For GaInP2 (P-4m2), the aim is a mean nearest-neighbour distance of 2.429 Å, within 0.002 Å, and the quantity to be varied is the biaxial strain in the (001) plane. The calculations were carried out at the PBEsol level in Quantum ESPRESSO. Calculations are, however, available only at -1.5, 0, +1.5 and +3 %, so the answer must be drawn from these settings alone.

The calculation at 0 % returns 2.415 Å.

Because stretching a crystal usually moves its atoms apart, a value that is too low indicates which side of the range to explore. The next run, at +1.5 %, yields 2.428 Å. The target of 2.429 Å is thereby met to within the tolerance, and the search stops here.